## Adjustment of pressure toward a set volume per atom for WS2 (R3m)

The volume per atom of WS2 (R3m) was to be brought to 16.898 Å³, within 0.020 Å³, by choosing the pressure. Each run used PBE+D3(BJ) in GPAW. Runs were possible only at 0, 0.5, 1 and 1.5 GPa.

At 0 GPa, the first run gave 17.352 Å³.

The value so far was too high. Since pressure lowers the volume per atom, the next run used 1 GPa, which gave 17.037 Å³.

A straight line through the last two runs reached the target at about 1.44 GPa. The nearest available setting, 1.5 GPa, gave 16.899 Å³.

That met the target of 16.898 Å³ within the tolerance, which closed the search.